A target formation energy among crystals that contain niobium

The target is a formation energy of −1.203 eV/atom, with a tolerance of 0.070 eV/atom. There are 14 crystals that contain niobium to choose from. Each formation energy comes from a PET-MAD-S 1.6 calculation in UPET.

The following values of the mean nearest-neighbour distance were calculated earlier. There is one per candidate.

| candidate | mean nearest-neighbour distance (Å) |
|---|---|
| HfNbGe4 (F222) | 2.67 |
| Ti3Nb2V2N7 (R3m) | 2.10 |
| Ta5NbC6 (Pmmm) | 2.23 |
| NbMo5 (P4/mmm) | 2.74 |
| NbMo3C2N2 (Pmm2) | 2.19 |
| Ta2Nb3VN6 (P3m1) | 2.19 |
| TaNb5Bi6 (Cm) | 2.87 |
| TiNbCN (P3m1) | 2.20 |
| NbAsSe4 (Cmmm) | 2.58 |
| Ta4Nb3C7 (R-3m) | 2.23 |
| Nb5Ge2SnC2 (R3m) | 2.29 |
| NbV3N5 (Cm) | 1.93 |
| TiNbSiGe (Pmmm) | 2.62 |
| TiTaNb2N4 (P3m1) | 2.18 |

Among crystals that contain niobium, a larger mean nearest-neighbour distance usually goes with a higher formation energy. The search uses this to pick the next candidate. Candidate one is Nb5Ge2SnC2. Its calculated formation energy is 0.189 eV/atom. The result is above the target. The next candidate should have a smaller mean nearest-neighbour distance. That is NbV3N5, at 1.93 Å, which gives −1.165 eV/atom. This crystal meets the target. No further candidates were checked.